## Finding a crystal with a given net spin moment per atom among crystals of space group R3m

Target: a net spin moment per atom of 1.7 μB, within 0.1 μB, from a pool of 9 crystals of space group R3m. Each run covers one candidate, using PBE in the unnamed code.

Earlier calculations give the volume per atom of each candidate, listed below.

| candidate | volume per atom (Å³) |
|---|---|
| Ta3AlCo8 | 12.46 |
| Co3Ni2Pt3 | 13.07 |
| CrAgSe2 | 21.45 |
| AlCo8W3 | 12.04 |
| AlInCuO4 | 11.51 |
| Mn2Fe2Co2PdPt | 13.39 |
| EuCdTeS | 27.92 |
| CrAgTe2 | 26.50 |
| CrAgS2 | 18.45 |

Earlier results for crystals of space group R3m show that those with a larger volume per atom mostly have a larger net spin moment per atom. This guides the choice of candidates.

Starting from CrAgSe2, the calculated net spin moment per atom is 0.8 μB. Too low. Moving to a larger volume per atom, we try EuCdTeS (27.92 Å³) and get 1.7 μB. That matches the target of 1.7 μB, and the search among crystals stops here.